### Which of the crystals of the Cu3Au type has the wanted bulk modulus

The target is a bulk modulus of 195.96 GPa, within 6.00 GPa. The candidates are 10 crystals of the Cu3Au type. They are calculated one after the other with MACE-MPA-0 in MACE.

Earlier calculations give the volume per atom for each candidate. The values are listed below.

<table>
<tr><th>candidate</th><th>volume per atom (Å³)</th></tr>
<tr><td>Zn3Au</td><td>15.4</td></tr>
<tr><td>Al3Cu</td><td>15.0</td></tr>
<tr><td>Zr3Al</td><td>21.0</td></tr>
<tr><td>MnPt3</td><td>15.2</td></tr>
<tr><td>MnNi3</td><td>11.4</td></tr>
<tr><td>Al3Rh</td><td>14.4</td></tr>
<tr><td>La3Al</td><td>30.9</td></tr>
<tr><td>Cs3Sr</td><td>96.0</td></tr>
<tr><td>ScPt3</td><td>16.3</td></tr>
<tr><td>FeCo3</td><td>11.3</td></tr>
</table>

Among crystals of the Cu3Au type, those with a larger volume per atom mostly have a lower bulk modulus. We use this trend to choose the next candidate.

First comes Al3Cu. The calculated bulk modulus is 90.92 GPa.

Below target. We move to a smaller volume per atom and calculate MnNi3, at 11.4 Å³. This gives 191.36 GPa.

Its result meets the target of 195.96 GPa. This crystal is the answer.